One candidate at a time, HSE06@PBE runs in GPAW look for a crystal among 11 crystals that contain selenium with a minimum direct gap of 2.9 eV, within 0.1 eV. Structures come from an earlier relaxation with PBE.

Already known for all candidates is the mean atomic mass:

| candidate | mean atomic mass (u) |
|---|---|
| Li2CdSiSe4 (I-4) | 58.8 |
| Cs2Se (P2_1/c) | 114.9 |
| Zn8SeS7 (Pm) | 51.7 |
| TaNbSe5 (Pmn2_1) | 95.5 |
| Bi2Se3 (Pnma) | 131.0 |
| K8SeS3 (Pm-3m) | 40.7 |
| LiBiSe2 (R-3m) | 93.5 |
| Li6Se2ICl (P4/mmm) | 36.2 |
| AlInHgTe2Se2 (C2) | 107.9 |
| Ca2SeS (P-6m2) | 47.8 |
| AlAgTeSe (Cc) | 85.4 |

The choice is guided by earlier results for crystals that contain selenium: a higher mean atomic mass has mostly come with a smaller minimum direct gap.

First candidate: TaNbSe5, with a minimum direct gap of 1.6 eV.

To go up, the next choice is Zn8SeS7, whose mean atomic mass of 51.7 u is lower. It gives 2.9 eV.

This is the crystal that was wanted, and the search ends.